The aim is to find the pressure that gives BN (Fmm2) a volume per atom of 8.319 Å³, within 0.040 Å³. This is worked out with a series of calculations using GFN1-xTB in tblite. The possible settings are 0, 1, 2, 3 and 4 GPa. Runs at other values are not an option.

We start at 0 GPa and get 9.286 Å³. The value so far is too high. Since pressure lowers the volume per atom, the next setting to try is 1 GPa, which gives 8.716 Å³.

Drawing a straight line through the last two results puts the target near 1.7 GPa. We take 2 GPa, the closest setting on offer, and get 8.406 Å³. The value is heading toward the target but falls short, so we push on to 3 GPa, which gives 8.186 Å³. The target of 8.319 Å³ turns out to lie in a gap between two neighbouring settings, 2 GPa and 3 GPa. Neither result is within the tolerance, so no setting qualifies. The closer one is 2 GPa, with 8.406 Å³, and a straight-line estimate between them places the target at about 2.4 GPa.